At which pressure does the lattice parameter c of Al (P6_3/mmc) come to 9.1155 Å, within a tolerance of 0.0100 Å? This is established through calculations with PBEsol using GPAW. Only the settings 0, 1.5, 3 and 6 GPa are accessible to calculation.

The starting point is 0 GPa, which gives 9.3880 Å. It is known that pressure usually shortens the lattice parameters. As the value at this stage is too high, the search proceeds to 3 GPa, which gives 9.2703 Å. According to a linear estimate from the last two runs, the target lies at about 6.9 GPa. The calculation is carried out at 6 GPa, the nearest available setting, and produces 9.1179 Å. The value falls within the accepted tolerance, which brings the search to an end after three runs.